Which of the crystals of three elements reaches a chosen elastic constant C11

Which of 9 crystals of three elements has an elastic constant C11 of 97 GPa, within 10 GPa? We calculate the elastic constant C11 with PET-MAD-S 1.6 in UPET 0.3.1, one candidate at a time.

Previous calculations provide the mean nearest-neighbour distance of all candidates, and the following table summarizes them.

```
candidate	mean nearest-neighbour distance (Å)
ScIn5N6 (P3m1)	2.145
Hf2TaC3 (P-3m1)	2.272
Ga6BSb7 (R3m)	2.570
SrMoO3 (cubic perovskite)	2.150
Ba3PtO4 (I4/mmm)	2.310
Li2MgGa (P6_3/mmc)	2.681
Ge4Sn7C3 (R3m)	2.382
Mg6Te5Se (P-3m1)	2.927
Nb4C3N (Pm-3m)	2.243
```

The choice of the next candidate follows a trend seen in earlier results for crystals of three elements: a larger mean nearest-neighbour distance mostly comes with a lower elastic constant C11.

The first candidate is SrMoO3, and its elastic constant C11 comes out as 311 GPa.

Since the result exceeds the target, the next candidate has a larger mean nearest-neighbour distance. We take Ga6BSb7 (2.570 Å) and find 100 GPa.

This crystal matches the target 97 GPa and ends the search after two runs.